**Lattice thermal conductivity at 300 K across crystals that contain potassium and choice of a crystal with the wanted value**

Among 12 crystals that contain potassium, one with a lattice thermal conductivity at 300 K of 7.1 W/(m K) to within 0.2 W/(m K) was sought. Candidates were calculated one at a time with PET-MAD-S 1.6 in UPET. Already available for all candidates is the mean atomic mass, as listed here.

```
candidate                 mean atomic mass (u)
KF (rock salt)                            29.0
KSnAs (P6_3mc)                            77.6
KYTe2 (R-3m)                              95.8
KMgBi (P4/nmm)                            90.8
KLiSe (P4/nmm)                            41.7
KMgF3 (cubic perovskite)                  24.1
KMgAs (P4/nmm)                            46.1
KZnP (P-6m2)                              45.2
KZnF3 (cubic perovskite)                  32.3
KYO2 (R-3m)                               40.0
KMgP (P4/nmm)                             31.5
K4ZnAs2 (R-3m)                            53.1
```

Earlier results for crystals that contain potassium show that those with a higher mean atomic mass mostly have a lower lattice thermal conductivity at 300 K. This trend guided the choice of candidates.

First in line is KLiSe, yielding 3.6 W/(m K). Below target. Next is KMgF3, chosen for its lower mean atomic mass (24.1 u), with the result 7.9 W/(m K). Next, KF is chosen, since its mean atomic mass of 29.0 u lies nearest to 27.4 u, where a straight line through the last two results meets the target. It gives 7.2 W/(m K). Because this result lies within the tolerance, this crystal is the one sought, identified after three runs.